### Screening of point defects in crystals that contain oxygen for a target gap between filled and empty levels

This section searches 14 point defects in crystals that contain oxygen for a gap between filled and empty levels of 2.8 eV within 0.1 eV, calculating one candidate at a time with r2SCAN in the unnamed plane-wave code. From earlier calculations, the distance to the site's neighbours of the candidates is as follows.

```
candidate,crystal structure,defect,mean distance to neighbours (Å)
Na2BiSbO4,C2,"N-doped, cell of 32 atoms",2.240
Ta2O5,Pmmn,25% Zr,2.091
ZrO2,P2_1/c,"Ce-doped, cell of 24 atoms",2.275
BaMoO4,I4_1/a,"Na-doped, cell of 24 atoms",2.705
TiO2,P4_2/mnm,"Lu-doped, cell of 24 atoms",2.158
CdSbO3,R3,"Ga-doped, cell of 40 atoms",2.099
LaNbO4,I4_1/a,25% Ce,2.490
RbReO4,I4_1/a,"Mo-doped, cell of 48 atoms",1.772
La2O3,P-3m1,"V-doped, cell of 45 atoms",2.550
Y2O3,Ia-3,"Ce-doped, cell of 40 atoms",2.377
SiO2,C2/c,"Yb-doped, cell of 24 atoms",2.065
BaTiO3,R3m,"Sr-doped, cell of 35 atoms",2.805
Li2TaNbO6,R3,"Ti-doped, cell of 40 atoms",1.975
HfO2,P4_2/nmc,"Er-doped, cell of 24 atoms",2.197
```

The selection relies on a trend found earlier for point defects in crystals that contain oxygen: a larger distance to the site's neighbours mostly accompanies a larger gap between filled and empty levels.

The first calculation, for Lu-doped TiO2, yields a gap between filled and empty levels of 0.0 eV. The value lies below the target. Choosing a larger distance to the site's neighbours, the next candidate is Sr-doped BaTiO3 at 2.805 Å, giving 2.8 eV. Since this crystal matches the target of 2.8 eV, the search concludes with it.